Selecting a crystal from crystals that contain gallium by its maximum zone-centre phonon frequency without LO shift

Which of 13 crystals that contain gallium has a maximum zone-centre phonon frequency without LO shift of 693 cm⁻¹, to within 20 cm⁻¹? To answer this, the maximum zone-centre phonon frequency without LO shift is calculated candidate by candidate with PBEsol, using VASP 6.6.1. Earlier calculations provide the mean nearest-neighbour distance for every candidate, and these values are collected in the table below.

| candidate | mean nearest-neighbour distance (Å) |
|---|---|
| AlGa4As4P (Imm2) | 2.4163 |
| GaAgTe2 (I-42d) | 2.6628 |
| GaIn3P4 (P-43m) | 2.4430 |
| YSc2GaN4 (I4/mmm) | 2.1751 |
| Ga3AlAs4 (Amm2) | 2.4524 |
| GaAsN2 (P3m1) | 1.9350 |
| Li2MgGa (P6_3/mmc) | 2.6684 |
| GaTlS2 (I4/mcm) | 2.5013 |
| AlGa2N3 (P-3m1) | 2.0721 |
| Ga3In2As5 (C2) | 2.4897 |
| TaGa (P4/mmm) | 2.8129 |
| LiGaAgPt (F-43m) | 2.6755 |
| GaB2Sb3 (P3m1) | 2.3510 |

The choice of candidate follows a trend seen in earlier results for crystals that contain gallium: where the mean nearest-neighbour distance is larger, the maximum zone-centre phonon frequency without LO shift is mostly lower.

For LiGaAgPt, with which the search opens, the result is 352 cm⁻¹. The result is below the target, so we continue with YSc2GaN4, a candidate with a smaller mean nearest-neighbour distance (2.1751 Å), and obtain 518 cm⁻¹. To raise the value toward the target, a crystal with a smaller mean nearest-neighbour distance is chosen next: GaAsN2, at 1.9350 Å, which gives 737 cm⁻¹. From the last two results on a straight line, the target lies at about 1.9832 Å in mean nearest-neighbour distance. The run on AlGa2N3 (2.0721 Å) gives 694 cm⁻¹. With this value inside the tolerance, the crystal sought has been found, and the search ends after four runs.